# Finding a crystal with a target elastic constant C44 among crystals that contain tin

We searched 11 crystals that contain tin for one with an elastic constant C44 of 76.70 GPa, to within 2.00 GPa. Candidates were calculated one after the other with PBEsol in CP2K. The following table lists the mean nearest-neighbour distance of each candidate, taken from earlier calculations.

| candidate | mean nearest-neighbour distance (Å) |
|---|---|
| BaSnO3 (cubic perovskite) | 2.268 |
| SnPbPCl (R3m) | 2.922 |
| RhSn2 (fluorite) | 2.793 |
| LiPd2Sn (Heusler) | 2.742 |
| Ni2AuSn (Heusler) | 2.665 |
| CuPd2Sn (P4/mmm) | 2.789 |
| LiCdPdSn (F-43m) | 2.845 |
| RuSn2 (I4/mcm) | 2.823 |
| CsSnBr3 (cubic perovskite) | 3.162 |
| GeSnPCl (R3m) | 2.773 |
| ZnSnN2 (P3m1) | 2.059 |

For crystals that contain tin, earlier results indicate that the elastic constant C44 is mostly lower where the mean nearest-neighbour distance is larger. The choice of candidates follows this trend.

The first candidate is BaSnO3, whose elastic constant C44 comes out as 93.85 GPa. This is too high, so the next candidate should have a larger mean nearest-neighbour distance. We chose Ni2AuSn, with a mean nearest-neighbour distance of 2.665 Å, which gives 75.69 GPa. That matches the target of 76.70 GPa, so this is the crystal sought, found after two runs.